Which of 10 crystals that contain molybdenum has a longitudinal speed of sound of 5.14 km/s, within 0.07 km/s? We calculate the longitudinal speed of sound for one candidate at a time, with PET-OMAD-S in UPET. The table below shows the volume per atom for each candidate, taken from earlier calculations.

```json
[
  {"candidate": "Ta2MoB6", "structure": "R-3m", "volume per atom (Å³)": 8.901},
  {"candidate": "Hf3Ti2MoN6", "structure": "C2/m", "volume per atom (Å³)": 10.504},
  {"candidate": "HfMoAs2", "structure": "Imm2", "volume per atom (Å³)": 17.365},
  {"candidate": "ZrHfMo4N6", "structure": "P312", "volume per atom (Å³)": 10.424},
  {"candidate": "ZrMoN2", "structure": "P4/mmm", "volume per atom (Å³)": 10.741},
  {"candidate": "Al2Mo", "structure": "P4/mmm", "volume per atom (Å³)": 18.692},
  {"candidate": "NbMo3", "structure": "P2/m", "volume per atom (Å³)": 15.801},
  {"candidate": "NiMo3", "structure": "Cu3Au type", "volume per atom (Å³)": 14.019},
  {"candidate": "Li2MoSnO6", "structure": "R3", "volume per atom (Å³)": 10.377},
  {"candidate": "ZrTiMo2Si4", "structure": "Pmm2", "volume per atom (Å³)": 15.508}
]
```

For crystals that contain molybdenum, earlier results link the two properties: when the volume per atom is larger, the longitudinal speed of sound is mostly lower. We choose candidates with this in mind.

The search begins with Hf3Ti2MoN6, at a longitudinal speed of sound of 6.59 km/s.

The result lies above the target. The next candidate needs a larger volume per atom. We take HfMoAs2 (17.365 Å³) and get 5.19 km/s.

This is within the tolerance of the target, and the search stops after two runs.